Which share of Sb replaced by Bi brings the mean nearest-neighbour distance of GaSb (zinc blende) to 2.6994 Å within 0.0030 Å? r2SCAN runs in VASP decide it. Runs are possible only at 0, 25, 50, 75 and 100 %.

Beginning at 0 %: 2.6563 Å. Value too low at the extreme setting of the first run. That leaves settings on one side only. Next: 25 %, giving 2.6728 Å.

By a linear estimate the target lies at about 65 %. Next run at 75 %, the nearest setting: 2.7053 Å. Between 25 % and 75 % the target is crossed. Next 50 %, giving 2.6908 Å. Between 50 % and 75 % the result crosses the target of 2.6994 Å, but both miss the tolerance, and there is no setting between them. Best result: 2.7053 Å, for 75 %. A straight line between the two reaches the target near 65 %.